For ZrS2 (single layer), we search for the biaxial strain in its plane that yields a mean nearest-neighbour distance of 2.5528 Å within 0.0020 Å, running PBEsol calculations in Quantum ESPRESSO 7.5. Runs are available at -1.5, 0, +1.5 and +3 % and at no other settings.

The search starts at 0 %, where the result is 2.5678 Å. The search now has a value that is too high. Because stretching a crystal usually moves its atoms apart, it turns to -1.5 %, and this run produces 2.5527 Å. The value now falls within the tolerance, which ends the search after two runs. Interpolation between the runs puts exactly 2.5528 Å at about -1.49 %.